This search looks for a density of 12.3 g/cm³, within 0.4 g/cm³, among 11 crystals of two elements. Each candidate is calculated in turn, using PBEsol in GPAW 26.7.0. Candidates and their known mean atomic mass:

```
candidate            mean atomic mass (u)
TiC (rock salt)                      29.9
Si7Ge3 (Imm2)                        41.4
YCo2 (cubic Laves)                   68.9
LaPt2 (cubic Laves)                 176.4
Ba3Si4 (P4_2/mnm)                    74.9
TaN (NiAs type)                      97.5
SrPt5 (P6/mmm)                      177.2
SbO2 (I4_1/amd)                      51.3
HgO (rock salt)                     108.3
TiRh (R-3m)                          75.4
YAl2 (cubic Laves)                   47.6
```

Among crystals of two elements, a higher mean atomic mass mostly goes with a higher density. Earlier results show this, and the search uses it.

Candidate 1 is TiRh, with a result of 8.4 g/cm³.

This falls short. The next candidate, HgO, has a higher mean atomic mass of 108.3 u. Its result is 12.6 g/cm³.

This is the crystal the search looked for.